The search covers 15 crystals that contain oxygen and looks for a longitudinal speed of sound of 3.70 km/s, allowing 0.20 km/s. Candidates are calculated singly with SevenNet-l3i5, using SevenNet 0.13.0. For all candidates the mean atomic mass is known in advance, as the following table shows.

```json
[
  {"candidate": "NbIr2RuO8 (Imm2)", "mean atomic mass (u)": 59},
  {"candidate": "KLiTa2O6 (Fm-3m)", "mean atomic mass (u)": 50},
  {"candidate": "Al3GaO6 (R3)", "mean atomic mass (u)": 25},
  {"candidate": "Lu2AlGaO6 (R3)", "mean atomic mass (u)": 54},
  {"candidate": "YScAlBiO6 (R3)", "mean atomic mass (u)": 47},
  {"candidate": "Ta3AgO8 (Pmmn)", "mean atomic mass (u)": 65},
  {"candidate": "SiGe3N4O2 (P1)", "mean atomic mass (u)": 33},
  {"candidate": "ZrHf3O8 (P-1)", "mean atomic mass (u)": 63},
  {"candidate": "Na7InO4 (Cmmm)", "mean atomic mass (u)": 28},
  {"candidate": "HgSiSnO (R3m)", "mean atomic mass (u)": 91},
  {"candidate": "RbLiTa2O6 (P4/mmm)", "mean atomic mass (u)": 55},
  {"candidate": "La4B2NO4 (Cm)", "mean atomic mass (u)": 60},
  {"candidate": "Zn2Cd5O7 (C2/m)", "mean atomic mass (u)": 57},
  {"candidate": "NaYSi2O6 (P4/mmm)", "mean atomic mass (u)": 26},
  {"candidate": "LuGa2InO6 (Cm)", "mean atomic mass (u)": 53}
]
```

The choice is guided by earlier results for crystals that contain oxygen, where the longitudinal speed of sound is mostly lower when the mean atomic mass is higher.

The first calculation, for RbLiTa2O6, yields 6.79 km/s. This is too high, so the next candidate should have a higher mean atomic mass. The choice is HgSiSnO, whose mean atomic mass is 91 u, and it gives 3.34 km/s. This is too low, so the next candidate should have a lower mean atomic mass. The choice is Ta3AgO8, whose mean atomic mass is 65 u, and it gives 3.56 km/s. With this value the crystal meets the requirement, and no further candidates need to be calculated.